# Selecting a crystal by band gap from crystals of four elements

The goal is a band gap of 2.480 eV, with a tolerance of 0.200 eV. We go through 12 crystals of four elements one at a time and calculate the band gap with HSE06 in VASP. The crystal structures come from a prior relaxation with PBEsol.

The following table gives the mean atomic mass of the candidates, known before the search.

\begin{tabular}{lrr}
\hline
candidate & structure & mean atomic mass (u) \\
\hline
CoNiSb2O6 & P4mm & 45.71 \\
TaNbAl2O8 & Imm2 & 37.98 \\
GeSnBi2Te5 & Cm & 138.59 \\
MgTi2GeO6 & R3 & 28.87 \\
ScSbTe2S & Cm & 90.80 \\
Sr2TaGaO6 & P4/mcc & 52.19 \\
HfTiN2F2 & P-4m2 & 48.73 \\
Be2Cd2Te3Se & C2 & 88.08 \\
MgVAsO6 & Cm & 27.35 \\
LiGaSeS & P2/m & 46.92 \\
Ca2InSbO6 & P4/mmm & 41.27 \\
ZnAl6SiN8 & Pm & 22.96 \\
\hline
\end{tabular}

Earlier results for crystals of four elements show that those with a higher mean atomic mass mostly have a smaller band gap. This guides the choice of the next candidate.

1. First, we calculate HfTiN2F2 and obtain 3.560 eV.
2. Too high, so we turn to Sr2TaGaO6, whose mean atomic mass of 52.19 u is higher. It gives 4.721 eV.
3. The result for Sr2TaGaO6 increases the distance to the target, against expectation from its mean atomic mass. The search proceeds with other candidates. To bring the result down toward the target, we choose a higher mean atomic mass: ScSbTe2S with 90.80 u, giving 0.000 eV.
4. Since the value is too low, the next choice is Be2Cd2Te3Se, with a lower mean atomic mass of 88.08 u. The calculation returns 2.426 eV.

With this result, the crystal matches the target, and the search finishes.